# Searching films that contain tellurium for a target electron affinity

We are looking among 12 films that contain tellurium for one with an electron affinity of 5.1 eV, give or take 0.1 eV. Candidates are calculated one by one with PBE+D3(BJ) in CP2K. The geometries were taken as relaxed with PBEsol, a different method from the one used for these results.

We already have the band gap of every candidate from earlier calculations. The table sums it up.

```
candidate           crystal structure                    film  band gap (eV)
NaSbTeSe(11-20)                   R3m                   8.4 Å            1.0
InTe(010)                        C2/m                   4.5 Å            0.8
Hg2TeSe(11-20)                   P3m1                  11.2 Å            0.7
LiAgTe(110)              half-Heusler                  11.5 Å            1.1
ZnCd3HgTe5(010)                    Cm                   9.1 Å            1.3
ZnCdHgTe3(11-20)                 P3m1                   6.7 Å            1.5
Mg2Zn2TeSe3(11-20)                  –  8 Å, Te at the surface            2.4
AlInTe3(0001)                     R-3                  19.5 Å            0.2
LaTeF(100)                     P4/nmm                   8.5 Å            1.6
Sr2Li2TeC(100)                 Pmn2_1                   8.2 Å            0.3
Hg5Te4Se(010)                      Cm                   6.8 Å            0.9
Zn3TeSeS(11-20)                  P3m1                   4.0 Å            2.8
```

Among films that contain tellurium, those with a larger band gap mostly have a smaller electron affinity, judging by earlier results. That shapes which candidate we try.

For the first candidate, ZnCdHgTe3(11-20), the electron affinity is 3.5 eV. We fell short, so the next pick has a smaller band gap. That is AlInTe3(0001), with 0.2 eV, giving 5.1 eV. That matches the target of 5.1 eV, and the search ends with this crystal.